Among 12 crystals of space group Cm that contain sulfur, the question is which has a density of 6.226 g/cm³, within 0.090 g/cm³. To answer it, candidates are calculated in turn with PBEsol in GPAW. The table below lists each candidate with its mean atomic mass, which is known in advance.

```
candidate    mean atomic mass (u)
Hg2SeS                     128.05
Ge4Te3S5                    69.47
Zn3Cd3SeS5                  64.39
Mg2ZnCdS4                   44.33
CoNiSnS4                    52.08
GeSnSeS                     75.59
Hf2Sn2SeS7                  74.82
Ge6TeS5                     60.31
Cu2HgSnSe3S                 89.42
Cd4SeS3                     78.10
CaMnSeS                     51.51
CdHgS2                      94.28
```

To choose among the candidates, we use what earlier results for crystals of space group Cm that contain sulfur show: a higher mean atomic mass mostly comes with a higher density.

We begin with CoNiSnS4. Its density comes out as 4.869 g/cm³. That is too low, so the next candidate has a higher mean atomic mass: Cd4SeS3, with 78.10 u. It gives 5.101 g/cm³. Since the result lies below the target, we turn to a crystal with a higher mean atomic mass. This is CdHgS2, at 94.28 u, and it gives 6.238 g/cm³. That is within the tolerance of the target, and this crystal is the one we wanted.